**The lattice parameter a of InN (zinc blende) as a function of pressure: locating the target**

We want the pressure at which the lattice parameter a of InN (zinc blende) comes to 4.90 Å, give or take 0.01 Å, and we are finding it with TM in VASP 6.6.1. The available settings are 0, 5, 10 and 15 GPa, and nothing in between can be run.

First up is the run at 0 GPa, which gives 5.01 Å.

Our current value is too high, and pressure usually shortens the lattice parameters. That tells us which side to search, so the next setting was 10 GPa, giving 4.90 Å. With that inside the tolerance, we can stop. The search used two runs altogether.